Selecting a crystal by bulk modulus from a set of crystals that contain cadmium

Which of 14 crystals that contain cadmium has a bulk modulus of 138 GPa, to within 5 GPa? We calculate the bulk modulus for one candidate at a time, using PBE in SIESTA 5.4.2. The formation energy of every candidate is already known from earlier calculations, and the values are collected in the following table.

| candidate | structure | formation energy (eV/atom) |
|---|---|---|
| Ca4Li2CdHg | R-3m | -0.27 |
| CdAg2Sn | P3m1 | 0.06 |
| Na6ZnCd2 | C2/m | 0.01 |
| Zn3CdO4 | P-43m | -1.33 |
| MgZn2CdO4 | I4/mmm | -1.63 |
| ZrCdO3 | R32 | -2.48 |
| Li3Cd | Cu3Au type | -0.18 |
| TaCd2BiO6 | R-3 | -1.84 |
| CdCoO2 | P-4m2 | -0.89 |
| CdTe | wurtzite | -0.35 |
| Cd7Pb | P4/mmm | 0.02 |
| CaCdGeSe3 | P-6 | -0.71 |
| MgCd2HgTe4 | Cm | -0.45 |
| ZnCdO2 | R3m | -1.31 |

For crystals that contain cadmium, earlier results indicate that formation energy and bulk modulus mostly run against each other. A higher formation energy tends to mean a smaller value of bulk modulus, and we let this steer the search.

For ZnCdO2, our first candidate, the result is 126 GPa.

We are below the target and therefore move to a lower formation energy. For MgZn2CdO4, at -1.63 eV/atom, we find 140 GPa.

The result meets the condition, so this is the crystal sought, found after two runs.